This entry searches 11 point defects in crystals that contain selenium for a change in volume per atom of 1.74 %, within 0.20 %. Each candidate is calculated in turn with PBE in VASP. Earlier calculations give the distance to the site's neighbours of each candidate. They are listed below.

```
candidate	crystal structure	defect	mean distance to neighbours (Å)
Nb4GaSe8	F-43m	12.5% Te	2.7295
Sr4Se3S	R-3m	I-doped, cell of 32 atoms	3.2875
Cd3Te2Se	Imm2	As-doped, cell of 30 atoms	2.6206
SnSeS	C2	Sb-doped, cell of 24 atoms	2.9823
AgSnSe2	R-3m	14.3% Pb	3.0222
Bi2SeO2	I4/mmm	Ti-doped, cell of 25 atoms	1.9757
MgCdSn2Se4	Cmmm	25% Cl	3.0842
Sn2TeSe	R-3m	12.5% I	3.3376
GaAgSe2	I-42d	12.5% Cd	2.7151
NaLiCu2Se2	P4mm	12.5% Br	3.2379
Sn2Pb2SeS3	R3m	As-doped, cell of 32 atoms	2.9150
```

Among point defects in crystals that contain selenium, those with a larger distance to the site's neighbours mostly have a larger change in volume per atom. The search uses this as a guide.

1. As-doped Cd3Te2Se is calculated first. It gives -0.32 %.
2. Below the target. The search turns to Nb4GaSe8 with 12.5% Te, whose distance to the site's neighbours is 2.7295 Å, a larger value. Its result is 1.91 %.

The search ends with this crystal, after two runs. Its result is within the tolerance.